The question is which of 10 films with (11-20) faces that contain nitrogen has a minimum direct gap of 0.415 eV, within 0.070 eV. The minimum direct gap is calculated with PBEsol in Quantum ESPRESSO 7.5, one candidate at a time. The mean nearest-neighbour distance of each candidate is known from earlier calculations. The values are listed below.

| candidate | crystal structure | film | mean nearest-neighbour distance (Å) |
|---|---|---|---|
| Ga2PN(11-20) | R3m | 7.0 Å | 2.01 |
| ZnSiN2(11-20) | R3m | 7.6 Å | 1.76 |
| MgSnN2(11-20) | R3m | 6.8 Å | 2.01 |
| GaAlN2(11-20) | P3m1 | 6.3 Å | 1.84 |
| Al5Ga3B2N10(11-20) | – | 8 Å, B at the surface | 1.73 |
| AlBPN(11-20) | P3m1 | 9.5 Å | 1.71 |
| GaInAsN(11-20) | P3m1 | 5.6 Å | 2.07 |
| AlGaPN(11-20) | P3m1 | 5.3 Å | 1.97 |
| BaHfN2(11-20) | R3m | 9.1 Å | 2.13 |
| ScAlN2(11-20) | R-3m | 6.1 Å | 1.94 |

Earlier results cover films with (11-20) faces that contain nitrogen. Within this group, the minimum direct gap is mostly smaller when the mean nearest-neighbour distance is larger. This trend guides the next choice.

GaInAsN(11-20) is calculated first. It gives 0.784 eV. Since the value is too high, BaHfN2(11-20) follows. Its mean nearest-neighbour distance of 2.13 Å is larger. The calculation gives 0.475 eV. This crystal matches the target of 0.415 eV. The search is complete after two runs.